Which biaxial strain in the (0001) plane brings HfNb3O8 (R-3m) to the set mean nearest-neighbour distance

Target: a mean nearest-neighbour distance of 2.114 Å for HfNb3O8 (R-3m), within 0.002 Å, to be reached by adjusting the biaxial strain in the (0001) plane. Runs use r2SCAN in VASP 6.6.1. The settings open to us are limited to -2, -1, 0, +1 and +2 %.

Starting at 0 %: 2.129 Å.

The result lies above the target, so a second run at +2 % is needed to find the direction. It gives 2.103 Å.

Drawing a straight line through the last two results puts the target near +1.2 %. Next run at +1 %, the nearest available, gives 2.115 Å.

Close enough to 2.114 Å, and the search stops here.